Finding a target elastic constant C12 among crystals of space group P4/nmm that contain silicon

The question was which of 9 crystals of space group P4/nmm that contain silicon comes to an elastic constant C12 of 52 GPa, within 3 GPa. I calculated the elastic constant C12 one candidate at a time with PBEsol in Quantum ESPRESSO 7.5.

The following table gives the mean nearest-neighbour distance of all the candidates, as found in earlier calculations.

```
candidate  mean nearest-neighbour distance (Å)
ZrSiS                                    2.585
NaAlSi                                   2.744
MoSiAs                                   2.549
HfSiSe                                   2.667
WSiAs                                    2.556
ZrSiO                                    2.229
ZrSiSe                                   2.674
TaSiAs                                   2.596
TiSiSe                                   2.570
```

Earlier results for crystals of space group P4/nmm that contain silicon show that those with a larger mean nearest-neighbour distance mostly have a lower elastic constant C12, and I used this to guide the choice.

1. I started with ZrSiSe, whose elastic constant C12 came out at 71 GPa.
2. To bring the value down, the next candidate needed a larger mean nearest-neighbour distance, so I took NaAlSi (2.744 Å), which gave 50 GPa.

This is therefore the crystal the search was meant to find, reached after two runs.